### Pressure required for a target density of Te (Pm-3m)

At which pressure does the density of Te (Pm-3m) reach 7.03 g/cm³, within 0.02 g/cm³? Calculations with r2SCAN in VASP 6.6.1 answer this. The choice of setting is restricted to 0, 1.5, 3 and 4.5 GPa.

Starting at 1.5 GPa gives 6.72 g/cm³. With the value too low and given that pressure raises the density, the next run uses 3 GPa. It gives 6.87 g/cm³. The last two runs, joined by a straight line, reach the target at about 4.6 GPa. The run at 4.5 GPa, the nearest setting, yields 7.02 g/cm³. The result is within the tolerance, so the search stops here, after three runs.